To find the biaxial strain in the (10-10) plane that gives Nb2AlN (P6_3/mmc) a density of 7.03 g/cm³ (within 0.02 g/cm³), I ran the unnamed code with HSE06 at several settings. The calculations can only be done at -2.4, -1.2, 0, +1.2 and +2.4 %, so those are the values to pick from.

I began with a run at +1.2 %. It came out at 6.75 g/cm³.

The value is too low. From physics, stretching a crystal usually lowers its density. So the next run uses -1.2 %. The result is 6.95 g/cm³.

A straight line through the last two runs reaches the target at about -2.2 %. The nearest available setting is -2.4 %. It gave 7.03 g/cm³.

This lies within the tolerance of the target. The search took three runs.